Picking a crystal by its minimum direct gap from crystals that contain copper

Here the search runs over crystals, not settings: 12 crystals that contain copper, each calculated in turn with PBE+U in Quantum ESPRESSO, until one has a minimum direct gap of 0.843 eV within 0.050 eV. Before these calculations, the structures had been relaxed with a different method, PBE. This table lists the known mean atomic mass of each candidate.

| candidate | mean atomic mass (u) |
|---|---|
| Cu2GeO2 (C2/c) | 46 |
| AlGaCu2Se4 (P-3m1) | 67 |
| AlGaCu2S4 (P-3m1) | 44 |
| ScAlCu2O4 (C2/m) | 33 |
| ScInCu2O4 (P2/m) | 44 |
| SrCu2O2 (I4_1/amd) | 49 |
| CaCu2O2 (I4_1/amd) | 40 |
| AlGaCu2O4 (C2/m) | 36 |
| AlGaCu2O4 (P-3m1) | 36 |
| Cu2PbO2 (C2/c) | 73 |
| InCu2BiO4 (P2/m) | 64 |
| AlInCu2O4 (C2/m) | 42 |

Earlier results show a rule for crystals that contain copper: if the mean atomic mass is higher, the minimum direct gap is mostly smaller. The choice follows this rule.

1. Candidate one is AlGaCu2O4 (P-3m1), and its minimum direct gap is 2.767 eV.
2. This lies above the target. A crystal with a higher mean atomic mass comes next, namely AlGaCu2Se4 (67 u), and the result is 0.860 eV.

So this is the crystal we wanted, found after two runs.